The task is to find, among 13 crystals that contain aluminium, a crystal whose formation energy is -0.80 eV/atom within 0.10 eV/atom. The calculations use SevenNet-0 in SevenNet. They are done one candidate at a time.

The following table lists the volume per atom of the candidates. All values come from earlier calculations.

\begin{tabular}{lrr}
\hline
candidate & structure & volume per atom (Å³) \\
\hline
AlBiO3 & I4/mcm & 10.97 \\
Hf5AlSiC3 & R3m & 15.56 \\
Al5CuAg & P-6m2 & 15.96 \\
AlGa2AsP2 & Cm & 21.70 \\
Al2Ga4As3P3 & P-4m2 & 22.15 \\
LaYAl2O6 & P-3m1 & 12.92 \\
V6AlGe & Pm-3 & 13.74 \\
AlGa2SbN2 & P3m1 & 16.47 \\
AlGa2InP4 & Cm & 22.15 \\
YScAl2In2N6 & P3m1 & 11.62 \\
Sc4AlN5 & I4/mmm & 10.92 \\
MgAl4CdO8 & F-43m & 10.31 \\
AlPtMo6 & P-4m2 & 15.60 \\
\hline
\end{tabular}

For crystals that contain aluminium, volume per atom and formation energy tend to rise together. A larger volume per atom mostly means a higher formation energy. This trend steers the search. First candidate: AlBiO3, with a formation energy of -2.09 eV/atom. The result is too low. AlGa2SbN2 has a larger volume per atom, namely 16.47 Å³. It comes out at -0.36 eV/atom. Drawing a straight line through the last two results gives about 15.07 Å³ for the volume per atom. Of those left, Hf5AlSiC3 (15.56 Å³) is nearest: -0.84 eV/atom. This is the crystal we wanted. No further candidates are needed.